### Finding the thickness of a film with (100) faces that gives Sc4AlN5 (C2/m) a set work function

At which thickness of a film with (100) faces would the work function of Sc4AlN5 (C2/m) come to 3.41 eV, within 0.01 eV? We answered this with PBEsol runs in VASP 6.6.1. Only the settings 4.5, 9, 13.5 and 18 Å were accessible to the calculations.

Starting at 18 Å, we obtained 3.24 eV.

With the first run at one end of the range and its value too low, the remaining settings all lay on one side. We ran 13.5 Å next and obtained 3.26 eV.

The last step went the right way but not far enough, so the next run was at 9 Å. It gave 3.41 eV.

This met the target of 3.41 eV within the tolerance after three runs in total.